Which of 10 crystals of three elements has a maximum zone-centre phonon frequency without LO shift of 334 cm⁻¹, within 20 cm⁻¹? The maximum zone-centre phonon frequency without LO shift is calculated with PBEsol in the unnamed code, one candidate at a time.

Known mean nearest-neighbour distance of the candidates, from earlier calculations:

| candidate | mean nearest-neighbour distance (Å) |
|---|---|
| MoSiSn (P3_212) | 2.7165 |
| GaHg3N (Pm-3m) | 2.5369 |
| ZrGeO4 (P-4m2) | 1.9481 |
| ScIn5N6 (P3m1) | 2.1374 |
| CuAuSn8 (C222) | 2.7725 |
| MgSiO3 (R3c) | 1.8109 |
| AuPd2Sn (Heusler) | 2.7758 |
| AgGaS2 (P3m1) | 2.4253 |
| ThRu2Si2 (I4/mmm) | 2.5448 |
| V2GeC (C2/m) | 2.1489 |

Earlier results for crystals of three elements show that those with a larger mean nearest-neighbour distance mostly have a lower maximum zone-centre phonon frequency without LO shift. This trend guides the choice of candidates, and it applies only to crystals of three elements. First candidate: CuAuSn8, giving 156 cm⁻¹. The next candidate, ThRu2Si2, has a smaller mean nearest-neighbour distance of 2.5448 Å and gives 394 cm⁻¹. The next candidate, MoSiSn, has a larger mean nearest-neighbour distance of 2.7165 Å and gives 334 cm⁻¹. The search stops here, since this crystal meets the target. Total: three runs.